## Screening films with (001) faces that contain tellurium for a target work function

The question is which of 11 films with (001) faces that contain tellurium has a work function of 2.724 eV, within 0.020 eV. The work function is calculated for one candidate at a time, with PBE in VASP 6.6.1.

The mean nearest-neighbour distance of every candidate is known from earlier calculations. It is shown below.

| candidate | crystal structure | film | mean nearest-neighbour distance (Å) |
|---|---|---|---|
| PdTeSe(001) | C2/m | 11.5 Å | 2.580 |
| Ti3Te4(001) | C2/m | 12.4 Å | 2.675 |
| IrTe2(001) | C2/m | 9.0 Å | 2.604 |
| Ga2In3Te3Se2(001) | C2/m | 13.5 Å | 2.758 |
| MnTe2(001) | Pa-3 | 9.6 Å | 2.705 |
| PdPtTe2(001) | C2/m | 13.6 Å | 2.593 |
| LaTe(001) | – | 10 Å, La at the surface | 3.150 |
| ReTeS(001) | F-43m | 5.1 Å | 2.469 |
| VCr2Te4(001) | C2/m | 6.1 Å | 2.561 |
| Ag2Te(001) | P2_1/c | 15.5 Å | 2.827 |
| PdTe2(001) | Pa-3 | 10.0 Å | 2.726 |

Earlier results for films with (001) faces that contain tellurium show a pattern. Those with a larger mean nearest-neighbour distance mostly have a smaller work function. This guides our choice among them.

1. The first crystal tried is IrTe2(001). The result is 4.456 eV.
2. This result is too high. A crystal with a larger mean nearest-neighbour distance is tried next. That is LaTe(001), with a mean nearest-neighbour distance of 3.150 Å. It gives 2.723 eV.

The result lies within the tolerance. So this is the crystal sought.